WMoTe2Se2 (P-6m2): reaching a target band gap by varying the biaxial strain in the (0001) plane

At which biaxial strain in the (0001) plane does the band gap of WMoTe2Se2 (P-6m2) reach 0.22 eV, within 0.02 eV? We answer this with calculations using r2SCAN+rVV10 in VASP. The crystal structures were relaxed beforehand with rev-vdW-DF2. The runs are limited to -2.4, -1.2, 0, +1.2 and +2.4 %.

The first setting tried is 0 %. It yields 0.45 eV. The value is too high. To find the direction, we try -1.2 %. This gives 0.59 eV. Draw a straight line through the last two results. It meets the target near +2.0 %. The closest setting we can use is +2.4 %, which gives 0.21 eV. This result matches 0.22 eV within the tolerance. So the search is complete.